The question is which of 14 crystals that contain carbon has an effective hole mass within 0.09 mₑ of 2.60 mₑ. mBJ calculations in VASP are done for one candidate at a time. The calculations used crystal structures relaxed with r2SCAN. For each candidate, the minimum direct gap is already known from earlier calculations and is shown in the table.

| candidate | minimum direct gap (eV) |
|---|---|
| Si7PbC8 (F-43m) | 2.2 |
| TiSiC2 (P6_3mc) | 1.8 |
| Li4GeCO6 (C2) | 6.9 |
| SiCO4 (I4_1md) | 6.7 |
| Y2H2C (I-4m2) | 2.1 |
| Si5Ge2PbC4 (R3) | 0.7 |
| Lu2H2C (I-4m2) | 2.3 |
| CdCS3 (R-3c) | 2.2 |
| Si5Ge2SnC4 (R3) | 1.2 |
| Si7SnC8 (F-43m) | 2.2 |
| ZnSe3C (R-3c) | 1.1 |
| Sc2H2C (I-4m2) | 2.0 |
| Si7GeC8 (F-43m) | 2.4 |
| Si2CO6 (C2) | 8.9 |

Earlier results for crystals that contain carbon show that those with a larger minimum direct gap mostly have a larger effective hole mass. This was used to guide the choice.

The first calculation is for Si5Ge2PbC4 and gives 0.44 mₑ. Since the value is too low, the next candidate should have a larger minimum direct gap. SiCO4 (6.7 eV) is chosen and gives 2.65 mₑ. The result matches the target of 2.60 mₑ, so this is the crystal sought. The search took two runs.